This search goes through 10 films with (10-10) faces that contain copper one at a time, calculating the surface energy with EAM in LAMMPS 22 Jul 2025, until one reaches 2.399 J/m² within 0.050 J/m².

The mean nearest-neighbour distance of each candidate is known from earlier calculations:

| candidate | crystal structure | film | mean nearest-neighbour distance (Å) |
|---|---|---|---|
| TaCu(10-10) | R-3m | 6.4 Å | 2.592 |
| Cu5W(10-10) | P6_322 | 11.7 Å | 2.487 |
| Cu(10-10) | hcp | 6.6 Å | 2.519 |
| NiCu2Ag(10-10) | P-3m1 | 6.9 Å | 2.533 |
| Cu2Ag(10-10) | P-3m1 | 9.3 Å | 2.542 |
| Al2Cu(10-10) | CdI2 type | 7.4 Å | 2.529 |
| AlCu(10-10) | R-3m | 6.3 Å | 2.517 |
| Ni2Cu7(10-10) | P-31m | 7.5 Å | 2.504 |
| Al3Cu(10-10) | P-3m1 | 7.3 Å | 2.571 |
| CuPt(10-10) | R-3m | 4.7 Å | 2.511 |

As a guide: in earlier results for films with (10-10) faces that contain copper, a larger mean nearest-neighbour distance usually came with a lower surface energy. A first run on Al3Cu(10-10) returns a surface energy of 0.942 J/m². Since that is too low, Ni2Cu7(10-10) is run next for its smaller mean nearest-neighbour distance (2.504 Å). It gives 2.426 J/m². This is the crystal we were looking for, so the search stops here.